The question is which of 11 crystals of space group Pmm2 has a density of 10.50 g/cm³, within 0.20 g/cm³. Candidates were calculated one after another with revPBE using SIESTA.

Known values of mean atomic mass for the candidates are given in the table.

| candidate | mean atomic mass (u) |
|---|---|
| Ni3Cu2AgGe2 | 69.5 |
| Zr3HfTi4Si8 | 54.3 |
| Zr3Ti4VSi8 | 46.3 |
| Ni3Cu2AgBi2 | 103.6 |
| Zr3Ti4NbSi8 | 48.9 |
| KAlTeS | 56.4 |
| Zr3Ti4TaSi8 | 54.4 |
| GaCuAg5Sn | 98.9 |
| Ni3Cu2AgSn2 | 81.1 |
| Ti2W2Si3Ge | 77.5 |
| Al4NiCu2Pt | 61.1 |

In the search, use was made of the tendency, seen in earlier results for crystals of space group Pmm2, of a higher mean atomic mass to go mostly with a higher density. The first candidate is Ni3Cu2AgGe2, whose density was calculated as 8.67 g/cm³. A crystal with a higher mean atomic mass was needed after this low value, and Ni3Cu2AgSn2, at 81.1 u, was calculated, giving 9.10 g/cm³. This result is too low, so a candidate with a higher mean atomic mass was taken next: GaCuAg5Sn, with a mean atomic mass of 98.9 u. It gave 8.93 g/cm³. For GaCuAg5Sn, the value departed from the target, showing that the mean atomic mass is not all that matters. The search went on. As the value fell short of the target, Ni3Cu2AgBi2, whose mean atomic mass is higher at 103.6 u, was calculated next and gave 10.44 g/cm³. With this, the sought crystal was found after four runs in total.